## Identifying a crystal with a target effective hole mass among crystals that contain calcium

Which of 10 crystals that contain calcium has an effective hole mass of 2.7 mₑ, within 0.1 mₑ? We calculated the effective hole mass with r2SCAN+rVV10 in VASP 6.6.1, one candidate at a time. All structures used here were relaxed beforehand with r2SCAN. As a starting point, the table below lists the minimum direct gap of each candidate as obtained in earlier calculations.

```
candidate  structure  minimum direct gap (eV)
SrCaZr2O6      I-42m                    4.309
CaZrO3          P4mm                    4.408
Ca2SnPbO6      Fm-3m                    0.832
CaHf2PbO6      I-42m                    3.883
CaTiN2          P3m1                    2.362
Na2CaSiO4      I-42m                    5.167
K2CaSiO4       I-42m                    4.290
CaInBr3         Pnma                    3.171
Ca3SeS2        P-6m2                    2.965
SrCaHf2O6      I-42m                    4.793
```

Among crystals that contain calcium, a larger minimum direct gap has mostly been found together with a larger effective hole mass in earlier results, and the selection of candidates was guided accordingly. We began with CaInBr3, for which the effective hole mass is 1.1 mₑ. Since the result is too low, Na2CaSiO4, whose minimum direct gap is larger at 5.167 eV, was calculated next, giving 4.0 mₑ. A straight line through the two most recent results meets the target at a minimum direct gap near 4.272 eV. The nearest remaining candidate, K2CaSiO4 with 4.290 eV, gives 2.7 mₑ. This agrees with the target of 2.7 mₑ within the tolerance, so this crystal is the one sought, identified after three runs.